# The surface energy of films with (10-10) faces that contain tin compared with a target value

A crystal with a surface energy of 0.49 J/m², to within 0.04 J/m², is to be found among 14 films with (10-10) faces that contain tin. Each candidate is calculated in turn with MACE-MPA-0 in MACE.

Values of the mean nearest-neighbour distance from earlier calculations are given below for all candidates.

```
candidate           crystal structure    film  mean nearest-neighbour distance (Å)
CuAu5Sn6(10-10)                 P-3m1   7.6 Å                               2.7622
CoSn(10-10)                    P6/mmm  12.1 Å                               2.5400
Ni6Cu2AuSn3(10-10)              P-3m1   7.3 Å                               2.5154
Sn3Te2Se(10-10)                 P-3m1   7.6 Å                               2.9276
SiSnC2(10-10)                  P6_3mc  14.5 Å                               1.9526
InSn(10-10)                 NiAs type  12.0 Å                               3.0788
Sn3Se2S(10-10)                  P-3m1  10.8 Å                               2.7926
Cu3AuSn4(10-10)                 P-3m1  10.8 Å                               2.6334
Sn3N4(10-10)                   P6_3/m   7.6 Å                               2.0344
CuPd3Sn4(10-10)                 P-3m1   7.1 Å                               2.6728
YAuSn(10-10)                   P6_3mc  12.2 Å                               2.8732
Sn3Te2S(10-10)                  P-3m1  11.2 Å                               2.9273
NiAuSn2(10-10)                  P-3m1  10.9 Å                               2.6390
AuSn(10-10)                 NiAs type  11.5 Å                               2.8415
```

Among films with (10-10) faces that contain tin, a larger mean nearest-neighbour distance has mostly been found together with a lower surface energy in earlier results, and the selection was guided accordingly. The search begins with Sn3Te2Se(10-10), which gives 0.24 J/m². The last value lies below the target. Moving to a smaller mean nearest-neighbour distance, CuPd3Sn4(10-10) (2.6728 Å) is calculated, and 0.73 J/m² is obtained. A straight line through the last two results puts the target at a mean nearest-neighbour distance of about 2.7976 Å. Of the remaining candidates, Sn3Se2S(10-10) comes closest (2.7926 Å), and it gives 0.20 J/m². A straight line through the last two results puts the target at a mean nearest-neighbour distance of about 2.7270 Å. Of the remaining candidates, CuAu5Sn6(10-10) comes closest with 2.7622 Å, and it gives 0.49 J/m². The target 0.49 J/m² is thereby met, so this crystal was taken as the one looked for.